Finding the biaxial strain in the (100) plane that gives Sr2TiNbO6 (P4/mmm) a desired mean nearest-neighbour distance

Calculations with PBE in the unnamed code are used to determine the biaxial strain in the (100) plane at which Sr2TiNbO6 (P4/mmm) reaches a mean nearest-neighbour distance of 2.1415 Å, allowing a deviation of 0.0020 Å. Calculations are available only at -0.8, 0, +0.8 and +1.6 %, so the answer can be given only in terms of these settings.

Starting at 0 %, the first run returns 2.1466 Å.

It is established that stretching a crystal usually moves its atoms apart. As the value found up to this point is too high, the search continued at -0.8 %, where the calculation gave 2.1341 Å. At this point the search stops without success. The results for -0.8 % and 0 % enclose the target of 2.1415 Å, yet these neighbouring settings both miss the tolerance. Of the two, 0 % comes closest with 2.1466 Å, and a linear estimate between them puts the target at approximately -0.33 %.